The aim is to find which of 10 crystals with the wurtzite structure has a lattice parameter a of 3.19 Å, within 0.06 Å. The lattice parameter a is calculated for one candidate at a time with PET-OMat-S in UPET. Below, the table lists the mean atomic mass of each candidate, which is already known.

| candidate | mean atomic mass (u) |
|---|---|
| WC | 97.9 |
| InSb | 118.3 |
| GaSb | 95.7 |
| LiBr | 43.4 |
| InP | 72.9 |
| InAs | 94.9 |
| InN | 64.4 |
| GaN | 41.9 |
| InBi | 161.9 |
| AgCl | 71.7 |

Earlier results for crystals with the wurtzite structure show that those with a higher mean atomic mass mostly have a larger lattice parameter a. This was used to guide the choice of the next candidate.

GaSb is calculated first, with a result of 4.39 Å. The value lies above the target. The next candidate, GaN, has a lower mean atomic mass of 41.9 u and gives 3.22 Å. This crystal is therefore the one the search was looking for.